For VF2 (rutile), the question is which biaxial strain in the (001) plane gives a volume per atom of 12.06 Å³, with a tolerance of 0.01 Å³. The runs use PBEsol in VASP. Calculations are available only at -0.5, 0, +0.5 and +1 %.

The calculation at 0 %, the first in the series, gives 12.13 Å³.

So far the value is too high. It is known that stretching a crystal usually gives it more volume, and this points to -0.5 % as the next setting. The calculation there gives 12.06 Å³.

That is close enough to the target of 12.06 Å³, and the search stops here.